Objective: find the biaxial strain in the (100) plane at which the density of PdRuGe2 (Pmn2_1) reaches 9.173 g/cm³ within 0.010 g/cm³. Each run is a PBE calculation in SIESTA 5.4.2. Runs are available only at the following settings: -1.5, -0.75, 0, +0.75 and +1.5 %.

The initial calculation at 0 % yields 9.222 g/cm³.

Because stretching a crystal usually lowers its density, and the value obtained so far is too high, the search moves to +1.5 %. This run gives 9.106 g/cm³.

From a linear estimate the target lies at about +0.63 %. At +0.75 %, the nearest available setting, the value is 9.167 g/cm³.

The search is terminated: the tolerance is satisfied after three runs.